**Searching crystals of three elements for a wanted minimum direct gap**

Which of 9 crystals of three elements has a minimum direct gap of 1.281 eV, within 0.100 eV? We calculate the minimum direct gap with HSE03 in VASP, one candidate at a time. The geometry of each crystal was relaxed earlier, using PBE. The mean atomic mass is already known for every candidate. Here it is:

```
candidate	structure	mean atomic mass (u)
Ge2N2O	Cmc2_1	37.85
Rb3InO2	R-3c	67.20
GeSn5N8	Pm	55.59
Ag4SeS	Amm2	90.42
Al2SbP	P3m1	51.67
CdBi2S4	I-42d	94.09
AlPO4	P6_3mc	20.33
HfGeO4	Cmmm	52.52
SrTiO3	cubic perovskite	36.70
```

We can lean on earlier results for crystals of three elements. In those, crystals with a higher mean atomic mass mostly had a smaller minimum direct gap. The choice follows this trend.

The first candidate is AlPO4. Its minimum direct gap comes out as 6.758 eV. That is too high. So next we pick a crystal with a higher mean atomic mass: Ag4SeS, at 90.42 u. It gives 1.259 eV. The search is over after two runs: this crystal is the one we were looking for.